Biaxial strain in the (001) plane required for a target band gap in MgSn5O6 (P4mm)

Calculations with r2SCAN+D3(BJ) in VASP were used to find the biaxial strain in the (001) plane at which the band gap of MgSn5O6 (P4mm) came to 0.92 eV, to within 0.02 eV. Runs were available for 0, +0.75, +1.5 and +2.25 %, and only for these.

Starting at 0 %, the calculation returned 0.57 eV. Next came +0.75 %, which gave 0.68 eV. It was chosen because the first run, made at an extreme setting, had given a value that was too low, leaving settings on one side only.

From the last two runs, a linear estimate placed the target near +2.39 %. Since +2.25 % was the closest available setting, it was used, giving 0.92 eV. The search ended here, since the result was within the tolerance.